Crystals that contain selenium screened for a target band gap

Among 12 crystals that contain selenium, the task is to find one with a band gap of 0.510 eV, within 0.090 eV. The band gap is calculated with SCAN in VASP, one candidate at a time. The calculations were performed on crystal structures previously relaxed with HSE06. The known mean atomic mass of all candidates is listed below.

```
candidate,structure,mean atomic mass (u)
HfPb2Se4,I4/mmm,129.82
Ge3Se4O2,P1,62.86
GaCuSe2,I-42d,72.80
Pt8SeS7,P1,116.50
MgCdSe2,Cm,73.66
Pt4Se3S,P-1,131.16
MgSe,zinc blende,51.64
CdSe,zinc blende,95.69
CdSnPb2Se4,R3m,120.18
Ba2HfSe4,I4/mmm,109.86
Mg6Se5S,C2/m,47.73
Pb3TeSe2,P2/m,151.19
```

Among crystals that contain selenium, a higher mean atomic mass has mostly gone together with a smaller band gap in earlier results, and the search uses this to choose the next candidate.

We start with MgSe, which gives 3.269 eV.

This is too high, so the next candidate has a higher mean atomic mass: Pb3TeSe2, whose mean atomic mass is 151.19 u. It gives 0.401 eV.

The result is below the target. We therefore move to a crystal with a lower mean atomic mass, namely Pt4Se3S (131.16 u), which gives 0.313 eV.

Contrary to the rule of thumb, Pt4Se3S moved the result further from the target. This shows that the mean atomic mass is not all that matters. We continue. Since the value is too low, the next choice is CdSnPb2Se4, with a lower mean atomic mass of 120.18 u. The result is 0.492 eV.

With this result, the search for a crystal near 0.510 eV is complete.